Matching a wanted formation energy within crystals of space group P6/mmm

We search 8 crystals of space group P6/mmm for a formation energy of -0.332 eV/atom, within 0.020 eV/atom, calculating one candidate after another with PBE+D3(BJ) in CP2K.

The table shows the volume per atom of every candidate, taken from earlier calculations.

| candidate | volume per atom (Å³) |
|---|---|
| BaSi2 | 24.23 |
| SrAu2 | 24.91 |
| Ag2Bi | 21.90 |
| SrSi2 | 21.78 |
| Ag2Hg | 18.76 |
| Ag2P | 17.16 |
| Ag2Pb | 21.49 |
| CaSi2 | 19.47 |

We can use what is known for crystals of space group P6/mmm. In earlier results, those with a larger volume per atom mostly had a lower formation energy, so that is how we pick.

1. First up is SrSi2, which gives -0.308 eV/atom.
2. Above the target, so a larger volume per atom is next: Ag2Bi with 21.90 Å³. Result: 0.159 eV/atom.
3. Ag2Bi broke the pattern and moved away from the target. Volume per atom is only a guide, and we continue the search. Since that is too high, we choose SrAu2, with a larger volume per atom of 24.91 Å³, and obtain -0.655 eV/atom.
4. The linear estimate from the last two results is a volume per atom of about 23.72 Å³. Of those left, BaSi2 is nearest at 24.23 Å³: -0.329 eV/atom.

So this crystal is the one we were looking for.